We search 9 crystals that contain cadmium for an effective electron mass of 0.10 mₑ, allowing 0.01 mₑ either way. One candidate at a time, the effective electron mass is calculated with r2SCAN in GPAW.

The table below gives the band gap for each candidate, taken from earlier calculations.

| candidate | structure | band gap (eV) |
|---|---|---|
| Mg3CdSe2S2 | Pm | 2.60 |
| CaMg2CdTe4 | Cm | 2.30 |
| CaMg2CdO4 | Cm | 2.30 |
| MgCdSi2As2P2 | P-4 | 1.66 |
| Mg2Cd2HgTeSe4 | C2 | 1.44 |
| Mg2ZnCdSe4 | Cm | 2.00 |
| Zn4Cd4Te5Se3 | Pm | 1.04 |
| KCdF3 | cubic perovskite | 3.75 |
| Cd8Te3Se4S | P3m1 | 0.82 |

Earlier results show that, for crystals that contain cadmium, the effective electron mass is mostly larger where the band gap is larger. This is the rule we use to pick candidates.

We begin with CaMg2CdTe4, which gives 0.22 mₑ.

The value lies above the target, so we turn to MgCdSi2As2P2, whose band gap of 1.66 eV is smaller. It comes out at 0.47 mₑ.

With MgCdSi2As2P2 we ended up further from the target, contrary to the rule of thumb. Clearly band gap does not decide everything, and we continue. We are too high, which points to a crystal with a smaller band gap. With 0.82 eV, Cd8Te3Se4S fits, and it gives 0.10 mₑ.

That makes this crystal the one we wanted, and the search is done.